# Target substitution energy in silver-doped crystals

We look for a substitution energy of -0.247 eV, within 0.030 eV, among 9 silver-doped crystals. Each candidate gets its own LDA calculation in the unnamed code.

For each candidate, the distance to the site's neighbours is known from earlier calculations. The table shows these values.

```
candidate,crystal structure,defect,mean distance to neighbours (Å)
TiCoNiSi6,I4mm,"Ag-doped, cell of 36 atoms",2.484
Na2Au,I4/mcm,"Ag-doped, cell of 24 atoms",3.332
Co3Pd,Pmm2,"Ag-doped, cell of 32 atoms",2.551
AlCu,C2/m,"Ag-doped, cell of 30 atoms",2.621
MnFeNiPt,P4mm,"Ag-doped, cell of 32 atoms",2.630
AuSb2,Pa-3,"Ag-doped, cell of 24 atoms",2.750
ZnCdTeSe,R3m,"Ag-doped, cell of 28 atoms",2.638
ZnCu2GeSe4,I-4,"Ag-doped, cell of 32 atoms",2.526
MgSc4Al2Cd,R-3m,"Ag-doped, cell of 32 atoms",2.891
```

Earlier results for silver-doped crystals show that a larger distance to the site's neighbours mostly goes with a lower substitution energy. This guides the choice among these candidates.

First comes Ag-doped ZnCdTeSe. The calculated substitution energy is 0.921 eV.

The result is above the target, so we pick a crystal with a larger distance to the site's neighbours. This is Ag-doped AuSb2, with 2.750 Å. It yields 0.526 eV.

By a linear estimate, the target corresponds to a distance to the site's neighbours of about 2.969 Å. Among those left, Ag-doped MgSc4Al2Cd (2.891 Å) is closest. The calculation gives -0.250 eV.

The search ends with Ag-doped MgSc4Al2Cd, at -0.250 eV, after three runs.